# Search among crystals of space group R3 for a target minimum direct gap

This search looked for a minimum direct gap of 4.62 eV, within 0.10 eV, among 10 crystals of space group R3. The minimum direct gap was computed candidate by candidate with WC in FLEUR. The geometries came from an earlier relaxation with PBEsol.

Each candidate's mean atomic mass was available in advance and is tabulated here.

| candidate | mean atomic mass (u) |
|---|---|
| MgZn5O6 | 37 |
| ScAlO3 | 24 |
| Al3GaO6 | 25 |
| Y2ScAlO6 | 35 |
| ScAlGaInO6 | 35 |
| HfZn2SnO6 | 52 |
| ZnCdSn2O6 | 51 |
| La4Y2O9 | 58 |
| ScInO3 | 42 |
| ScGaIn2O6 | 44 |

The choice of candidates followed a trend seen in earlier results for crystals of space group R3: where the mean atomic mass was higher, the minimum direct gap was mostly smaller. For Al3GaO6, the first candidate, the result was 4.86 eV. Too high. A higher mean atomic mass was sought, and Y2ScAlO6, at 35 u, gave 4.67 eV. It matched 4.62 eV within the tolerance, which identified it as the crystal looked for. The search took two runs.